Using FLEUR and LDA, the effective hole mass is calculated for candidates from a set of 13 crystals that contain scandium, one at a time, until a value within 0.03 mₑ of 0.51 mₑ is found. The geometries are those obtained from an earlier relaxation with PBEsol. The candidates and their minimum direct gap, as obtained in earlier calculations:

```json
[
  {"candidate": "Sc3In2N5", "structure": "I4/mmm", "minimum direct gap (eV)": 0.467},
  {"candidate": "ScInN2", "structure": "C2/m", "minimum direct gap (eV)": 1.391},
  {"candidate": "YSc2Ga2N5", "structure": "R3m", "minimum direct gap (eV)": 1.349},
  {"candidate": "ScInN2", "structure": "Pmmn", "minimum direct gap (eV)": 1.875},
  {"candidate": "Y2ScGaN4", "structure": "R3m", "minimum direct gap (eV)": 1.279},
  {"candidate": "ScAlN2", "structure": "P4/mmm", "minimum direct gap (eV)": 0.563},
  {"candidate": "ScAgSe2", "structure": "P-3m1", "minimum direct gap (eV)": 0.925},
  {"candidate": "ScAl2GaN4", "structure": "Cm", "minimum direct gap (eV)": 3.289},
  {"candidate": "LuScO3", "structure": "P2_1/m", "minimum direct gap (eV)": 3.870},
  {"candidate": "ScGaN2", "structure": "R-3m", "minimum direct gap (eV)": 2.786},
  {"candidate": "ScAgO2", "structure": "P6_3/mmc", "minimum direct gap (eV)": 2.681},
  {"candidate": "Sc2AlGaN4", "structure": "R3m", "minimum direct gap (eV)": 1.348},
  {"candidate": "Y2ScGaN4", "structure": "R-3m", "minimum direct gap (eV)": 1.317}
]
```

Selection rule, valid for crystals that contain scandium: a larger minimum direct gap mostly indicates a larger effective hole mass, according to earlier results.

The search begins with LuScO3, which gives 0.95 mₑ. Above target. Selecting a smaller minimum direct gap: ScAgO2, minimum direct gap 2.681 eV, result 1.42 mₑ. For ScAgO2, the deviation from the target increased, against the expected tendency. This shows that minimum direct gap is not the only factor. The search proceeds. To lower the result, Sc3In2N5 is chosen, whose minimum direct gap is smaller (0.467 eV). Its value is 0.53 mₑ. The result agrees with the target of 0.51 mₑ within the tolerance. This crystal is therefore the one sought, found after three runs.